On the pressure required for a given minimum direct gap of InAlSb2 (P-4m2)

Calculations with WC, performed in FLEUR, are used to determine the pressure at which InAlSb2 (P-4m2) attains a minimum direct gap of 0.80 eV, to within 0.04 eV. The crystal structures had been relaxed beforehand with r2SCAN. The set of settings at which calculations were possible is limited to 0, 2, 4 and 8 GPa.

At 8 GPa, the initial run yields 1.07 eV. A value that is too high at an extreme setting leaves only one direction open. Accordingly, 2 GPa was examined next, and it gave 0.61 eV. On a linear estimate from the last two points, the target should be reached at roughly 4.5 GPa. At 4 GPa, the nearest setting available, the calculation gives 0.82 eV. This value meets the target of 0.80 eV within the tolerance, so no further runs are required.

All of the calculations mentioned in the preceding paragraphs are summarised below in chronological order.

| pressure (GPa) | minimum direct gap (eV) |
|---|---|
| 8 | 1.07 |
| 2 | 0.61 |
| 4 | 0.82 |